**Finding the share of As replaced by Sb that gives Ga5InAs3P3 (Pm) the wanted formation energy**

We want the share of As replaced by Sb at which Ga5InAs3P3 (Pm) has a formation energy of -0.2920 eV/atom, give or take 0.0060 eV/atom. I used PET-OMat-S in UPET 0.3.1 to find it. The settings available to me are 0, 33.3, 66.7 and 100 %, and nothing in between.

I started at 100 %. That gives -0.2136 eV/atom. Since the first run already used a setting at the end of the range, there was nowhere to go but back. Its value had been too high. I moved to 33.3 %. That run gives -0.2883 eV/atom. This is close enough to -0.2920 eV/atom. The search ends after two runs.